Locating a target transverse strain for TiTaNb2Co4 (Amm2) by varying the strain along [001] under uniaxial stress

At what strain along [001] under uniaxial stress does the transverse strain of TiTaNb2Co4 (Amm2) come to 0.61 %, within a tolerance of 0.06 %? This is settled by calculations at the PBEsol level in VASP. Calculations are, however, available only at -1.6, -0.8, +0.8 and +1.6 %, so the answer must be drawn from these settings alone.

The calculation at −0.8 % returns 0.30 %. Because a crystal that is stretched in one direction usually shrinks across it, a value that is too low indicates which side of the range to explore. The next run, at −1.6 %, yields 0.61 %. This falls within the tolerance, and the search concludes after two runs.